Search over biaxial strain in the (110) plane for a set mean nearest-neighbour distance in ZrV2H4 (I4_1/a)

Target: a mean nearest-neighbour distance of 1.8577 Å for ZrV2H4 (I4_1/a), within 0.0010 Å. The setting varied is biaxial strain in the (110) plane, and each run uses MACE-MPA-0 in MACE 0.3.16. Only the following settings can be calculated: 0, +1.2, +2.4 and +3.6 %.

At +1.2 %, the first result is 1.8432 Å.

+3.6 % is chosen next because the value is too low and stretching a crystal usually moves its atoms apart. It gives 1.8584 Å.

This is within the tolerance, so the search ends.

By interpolation between the runs, the setting for exactly 1.8577 Å is about +3.49 %.